Goal: an elastic constant C33 of 118 GPa, with a tolerance of 2 GPa. Candidates: 10 crystals of space group P3m1 that contain sulfur. Method: PET-OMAD-S in UPET 0.3.1, one crystal per run. For each candidate, earlier calculations have already given the mean nearest-neighbour distance:

```
candidate  mean nearest-neighbour distance (Å)
Hg2TeS                                    2.61
CdHgSeS                                   2.56
Zn2TeS                                    2.42
Hg4TeSe2S                                 2.63
CdHgTeS                                   2.61
Zn2BeSeS2                                 2.23
Cd2SeS                                    2.55
ZnHgSeS                                   2.44
Hg8SeS7                                   2.55
Cd2TeS                                    2.60
```

Earlier results for crystals of space group P3m1 that contain sulfur show that a larger mean nearest-neighbour distance mostly goes with a lower elastic constant C33. This guides the choice.

1. The first candidate is Zn2BeSeS2. Its elastic constant C33 comes out as 154 GPa.
2. Too high. A crystal with a larger mean nearest-neighbour distance comes next: Zn2TeS, at 2.42 Å. It gives 119 GPa.

This is the crystal that was looked for.